Searching crystals of space group P3m1 for a wanted Young's modulus

Task: which of 9 crystals of space group P3m1 has a Young's modulus of 31 GPa, within 5 GPa? We calculate the Young's modulus with SevenNet-l3i5 in SevenNet, one candidate at a time. For each candidate, the mean nearest-neighbour distance is known from earlier work. Here are the values.

\begin{tabular}{lr}
\hline
candidate & mean nearest-neighbour distance (Å) \\
\hline
Ge3Sn4Pb & 2.7064 \\
MgZnTe2 & 2.7337 \\
Si5SnPbC5 & 1.9912 \\
InCuSn & 2.7613 \\
CaZnCd2O4 & 2.1446 \\
CdSnN2 & 2.1197 \\
In3AsN2 & 2.2658 \\
Si2SnC3 & 1.8153 \\
AlCo2Ag2P & 2.3668 \\
\hline
\end{tabular}

We use a trend from earlier results. In crystals of space group P3m1, a larger mean nearest-neighbour distance usually comes with a lower Young's modulus.

Candidate 1 is CdSnN2. We get a Young's modulus of 95 GPa. Too high. We move to a larger mean nearest-neighbour distance and choose AlCo2Ag2P, whose mean nearest-neighbour distance is 2.3668 Å. The result is 73 GPa. The result is too high. Next comes a crystal with a larger mean nearest-neighbour distance. We take Ge3Sn4Pb (2.7064 Å) and get 29 GPa. So this crystal is the one we wanted. We stop.